Our question: among 11 arsenic-doped crystals, which one has a substitution energy of 2.2 eV, to within 0.1 eV? Each candidate is calculated separately with PBE+D3(BJ) in GPAW.

Before we start, it helps to look at the change in volume per atom of each candidate, which is known from earlier calculations.

| candidate | crystal structure | defect | change in volume (%) |
|---|---|---|---|
| GaIn3Se3S | P3m1 | As-doped, cell of 32 atoms | −0.699 |
| WMoSe2S2 | P-6m2 | As-doped, cell of 24 atoms | −0.193 |
| TiS2 | CdI2 type | As-doped, cell of 27 atoms | −0.874 |
| Mo4Se5S3 | P3m1 | As-doped, cell of 36 atoms | −0.323 |
| NbSeS | P-3m1 | As-doped, cell of 24 atoms | −0.663 |
| Te | P3_121 | As-doped, +1.2% biaxial strain in the (0001) plane, cell of 27 atoms | −2.024 |
| GaS | R-3m | As-doped, +2.4% biaxial strain in the (0001) plane, cell of 64 atoms | −0.649 |
| WS2 | P6_3/mmc | As-doped, +3% biaxial strain in the (0001) plane, cell of 24 atoms | −0.648 |
| NbMoSe3S | P3m1 | As-doped, cell of 36 atoms | 0.083 |
| WMoS4 | P-6m2 | As-doped, cell of 24 atoms | −0.262 |
| TaMoSeS3 | P3m1 | As-doped, cell of 24 atoms | −0.803 |

Earlier results for arsenic-doped crystals show that those with a larger change in volume per atom mostly have a higher substitution energy. We can use this to guide our choice.

The first candidate is As-doped Mo4Se5S3, and its substitution energy comes out as 1.8 eV.

Since the value falls short, we look for a larger change in volume per atom. As-doped WMoSe2S2 has −0.193 %, and its result is 1.9 eV.

The result is below the target. Following the rule of thumb, we move to a larger change in volume per atom and choose As-doped NbMoSe3S (0.083 %), which gives 2.2 eV.

This lies within the tolerance, so the search ends with this crystal.